## On the pressure required for a given density of Sb2TeS2 (I4/mmm)

At what pressure does the density of Sb2TeS2 (I4/mmm) reach 6.10 g/cm³, to within 0.03 g/cm³? This question is addressed here by calculations with PET-MAD-S 1.6 in UPET. The set of settings at which calculations were possible is limited to 0, 1.5, 3, 4.5 and 6 GPa.

A first run is made at 1.5 GPa, giving 5.82 g/cm³.

At this stage the result is too low. It is known that pressure raises the density, and the search therefore moves to 4.5 GPa. This setting gives 6.09 g/cm³. This lies within the tolerance around the target of 6.10 g/cm³, and the search ends after two runs.